Which of 9 crystals of space group C2/m has a minimum direct gap of 3.58 eV, within 0.10 eV? We answer this by calculating one candidate at a time with LDA in GPAW. Structural relaxation was done beforehand, with r2SCAN.

We already know the mean atomic mass of all candidates, as listed here.

```
candidate   mean atomic mass (u)
Al4GeO8                    23.73
CaH2CClO3                  17.19
YInN2                      57.94
GaInS3                     56.14
Pb3Te2Se                  159.30
SiGe2SnO8                  35.00
Zn2GePb2O8                 57.37
Ga4GeO8                    36.89
LuYSi2O7                   39.28
```

Earlier results for crystals of space group C2/m show that those with a higher mean atomic mass mostly have a smaller minimum direct gap. This guides the choice of the next candidate.

The first calculation, for Pb3Te2Se, gives 0.51 eV. Since we are below the target, we move to a lower mean atomic mass. YInN2, at 57.94 u, gives 1.35 eV. We are below the target and go to a lower mean atomic mass: the calculation for CaH2CClO3, with a mean atomic mass of 17.19 u, yields 3.60 eV. The calculation for CaH2CClO3 gives 3.60 eV, which meets the target of 3.58 eV. In total, three runs were needed.